We want to find, among 9 films that contain cadmium, one whose ionisation energy is 5.8 eV to within 0.1 eV. Each candidate is calculated in turn with PBE+D3(BJ) in GPAW. The crystal structures had been relaxed beforehand with PBEsol.

The following table gives the band gap of the candidates, as found in earlier calculations.

```
candidate	crystal structure	film	band gap (eV)
CdSiP2(11-20)	R3m	7.8 Å	0.53
Cd4Se3S(10-10)	–	15 Å, S at the surface	1.18
CdTe(10-10)	wurtzite	4.0 Å	1.78
BeCdSeS(11-20)	R3m	7.7 Å	2.37
Cd2AsBr(11-20)	P3m1	8.3 Å	0.39
Na2CdSnS4(001)	I-42m	16.4 Å	0.64
CdSnBiSb(11-20)	R3m	4.7 Å	0.62
MgCdTeS(11-20)	P3m1	8.6 Å	1.95
MgZn2CdS4(11-20)	P3m1	5.9 Å	2.59
```

Since earlier results for films that contain cadmium show that a larger band gap mostly goes with a higher ionisation energy, this trend serves as a guide in the search. The search opens with CdSiP2(11-20), whose ionisation energy is 5.1 eV. That falls short, so a crystal with a larger band gap is next. For CdTe(10-10), with a band gap of 1.78 eV, we find 5.3 eV. Since the result is too low, we move to BeCdSeS(11-20), whose band gap of 2.37 eV is larger. Its result is 6.1 eV. Following a straight line through the previous two results leads to a band gap of about 2.15 eV, so the next candidate is MgCdTeS(11-20), at 1.95 eV. It gives 5.8 eV. This is the crystal that was sought, so the search ends here.